Here we search for the share of Ag replaced by Pt that gives TaAg4 (I4/m) a shear modulus of 60.68 GPa, within 3.00 GPa. Each run is a calculation with PBEsol in the unnamed code. Only the settings 0, 25, 50, 75 and 100 % can be used for the runs, so we have to pick from this list.

Our first run is at 75 %. It gives 93.58 GPa.

Too high. To see which way the value moves, we need a second run, this time at 50 %. It gives 80.95 GPa.

The linear estimate from the last two runs is about 10 %. The closest setting we can use is 0 %, which gives 39.47 GPa.

If we draw a straight line through the last two results, it hits the target at about 26 %. We run the nearest available setting, 25 %, and get 61.69 GPa.

This falls within the tolerance, so the search is finished.